**Dependence of the in-plane stress of CoCu (Pmm2) on biaxial strain in the (001) plane**

The task is to locate the biaxial strain in the (001) plane for which the in-plane stress of CoCu (Pmm2) equals 2.14 GPa, with a tolerance of 0.50 GPa. All runs use PET-OMat-S in UPET 0.3.1. Runs can be carried out at -1.5, -0.75, +0.75 and +1.5 %, and at no other settings.

For the first run, at -1.5 %, the value obtained is -4.71 GPa. As the result is too low and more stretching needs more tensile stress, the search moves to -0.75 %. That run gives -2.33 GPa.

The last two runs, joined by a straight line, point to roughly +0.66 %. Since +0.75 % is the nearest setting available, it is calculated next and gives 2.27 GPa. The target is reached at +0.75 %, which gives 2.27 GPa. In total, three runs were made.